A search among crystals that contain lead for a given volume per atom

A search was undertaken among 14 crystals that contain lead for a volume per atom of 26.67 Å³, within 0.80 Å³. Candidates are treated individually, with PET-OMAD-S in UPET 0.3.1. The known values of mean atomic mass for the candidates are collected in the table below.

| candidate | mean atomic mass (u) |
|---|---|
| SnPbSeS (P4/mmm) | 109.24 |
| GePb (zinc blende) | 139.91 |
| BaZr2PbO6 (Amm2) | 62.30 |
| Tl2PbSe3 (C2/m) | 142.15 |
| HfSnPb2O6 (P4mm) | 80.76 |
| ZrCuPb (P6_3/mmc) | 120.66 |
| Ga4Sn3Pb (I-42m) | 105.28 |
| Be2Pb2As3P (R3m) | 86.02 |
| BaPbO3 (cubic perovskite) | 78.51 |
| GeSnPb2 (P-4m2) | 151.44 |
| MgSnPb4S6 (P2/m) | 97.01 |
| Ba2PbO4 (Pbam) | 77.98 |
| Na2SnPbI6 (P4/mmm) | 113.33 |
| SnPb3Te2Se2 (C2/m) | 144.18 |

For crystals that contain lead, a higher mean atomic mass has mostly been accompanied by a larger volume per atom in earlier results. This relation is used to direct the search.

The first candidate is Be2Pb2As3P, whose volume per atom comes out as 22.38 Å³.

Because the result is too low, a candidate with a higher mean atomic mass followed, namely MgSnPb4S6 with 97.01 u. The calculated value is 23.99 Å³.

From a linear estimate through the last two points, a mean atomic mass of about 115.30 u is expected to meet the target. Na2SnPbI6, with 113.33 u, lies closest, and it gave 46.54 Å³.

A straight line through the last two results places the target at a mean atomic mass of about 98.95 u. Of the remaining candidates, Ga4Sn3Pb comes nearest, at 105.28 u, and it gave 23.26 Å³.

A linear estimate from the last two results suggests a mean atomic mass of roughly 106.46 u. The closest remaining candidate is SnPbSeS, with 109.24 u, whose calculation yielded 26.08 Å³.

This crystal is therefore the one sought, and the search is concluded after five runs.